Problem: find the biaxial strain in the (100) plane for which the strain normal to the plane of TiO2 (P4_2/mnm) is -2.0 %, within 0.4 %. Method: calculations with PBE, carried out in the unnamed plane-wave code. Keep in mind that the crystal can be computed at -3, -1.5, +1.5 and +3 % only.

At +3 %, the first calculation gives -3.5 %. It is known that a crystal that is stretched in a plane usually gets thinner across it. Since the value so far is too low, this points the search toward -1.5 %, and that setting gives 1.8 %. A linear estimate based on the last two runs gives about +1.7 %. Running at the nearest setting, +1.5 %, yields -1.8 %. This meets the target of -2.0 % within the tolerance, and the search ends.